# Adjusting pressure to obtain a given density for TiSe2 (CdI2 type)

This section determines the pressure at which TiSe2 (CdI2 type) attains a density of 5.675 g/cm³, within 0.020 g/cm³, using PBE+D3(BJ) calculations carried out in VASP. Calculations are available at 0, 1, 2 and 4 GPa and at no other settings.

Starting at 0 GPa gives a value of 5.556 g/cm³. With the current result too low, the next step follows from the fact that pressure raises the density. That step is 1 GPa, and its value is 5.678 g/cm³. The target of 5.675 g/cm³ is thereby met within the tolerance, after two runs in all. Between the calculated points, interpolation gives about 0.98 GPa as the setting for exactly 5.675 g/cm³.